Candidates come from a set of 11 crystals of three elements, and SevenNet-l3i5 calculations in SevenNet 0.13.0 give the elastic constant C33 of each in turn until one reaches 102.38 GPa, within 8.00 GPa. From earlier calculations, the volume per atom of every candidate is already known:

| candidate | volume per atom (Å³) |
|---|---|
| HgPbSe2 (P3m1) | 35.4 |
| Sr4Sb2O (I4/mmm) | 31.1 |
| HfGe3Sn4 (P3m1) | 29.9 |
| SrAg4Bi2 (R-3m) | 25.2 |
| Cr3NiAs4 (P-3m1) | 15.8 |
| AgAuSn2 (P3m1) | 23.9 |
| MgHg2Te3 (I-4m2) | 36.3 |
| CoPtSi (P6_3/mmc) | 12.6 |
| TaCo2Ru (P4/mmm) | 13.2 |
| Au2C3I (R-3m) | 15.5 |
| MgZnO2 (R3m) | 12.3 |

For crystals of three elements, earlier results indicate that the volume per atom and the elastic constant C33 mostly move in opposite directions. The search therefore picks candidates by their volume per atom.

We start with TaCo2Ru, which gives 245.82 GPa. Since the value is too high, the next choice is HfGe3Sn4, with a larger volume per atom of 29.9 Å³. The calculation returns 101.25 GPa. That identifies the crystal in question, which ends the search after two runs.